We have 14 crystals that contain tin and want the one with a formation energy of −2.36 eV/atom, allowing 0.09 eV/atom. The formation energy is calculated with PBEsol in VASP 6.6.1 for one candidate at a time. For each candidate, the mean nearest-neighbour distance is known from earlier calculations, as shown in the table.

| candidate | mean nearest-neighbour distance (Å) |
|---|---|
| LiMgPtSn (F-43m) | 2.778 |
| Cu2AuSn (F-43m) | 2.732 |
| InAuSn2 (P4mm) | 3.045 |
| HfSn3Se8 (R-3m) | 2.689 |
| GeSn3O8 (R3m) | 1.832 |
| HfTiSiSnO8 (Pmmm) | 1.938 |
| Rb2SnBrCl5 (I4mm) | 2.721 |
| ScNbSn2O6 (P4/mmm) | 2.127 |
| BaGa2SnO6 (R32) | 2.022 |
| Ag3Sn (Cu3Au type) | 2.950 |
| AgSnF6 (P-1) | 2.002 |
| ZrSn3S8 (R-3m) | 2.571 |
| PtSnBi2O6 (R-3) | 2.191 |
| Hg2GeSnP4 (I-4) | 2.416 |

We pick candidates with one trend in mind. In earlier results for crystals that contain tin, a larger mean nearest-neighbour distance mostly came with a higher formation energy.

1. For HfTiSiSnO8, our first candidate, the calculation gives −2.68 eV/atom.
2. Too low. Next is BaGa2SnO6, whose mean nearest-neighbour distance is larger, at 2.022 Å. Its result is −1.89 eV/atom.
3. A linear estimate gives a mean nearest-neighbour distance of about 1.972 Å for the target. The nearest remaining candidate is AgSnF6 (2.002 Å), which gives −1.92 eV/atom.

This is where the search stops without a match. Going by the results so far and the rule we used to pick candidates, the crystal we want should have a mean nearest-neighbour distance between 1.938 Å and 2.002 Å. None of the untried candidates falls in that window. The closest we got was HfTiSiSnO8, with −2.68 eV/atom.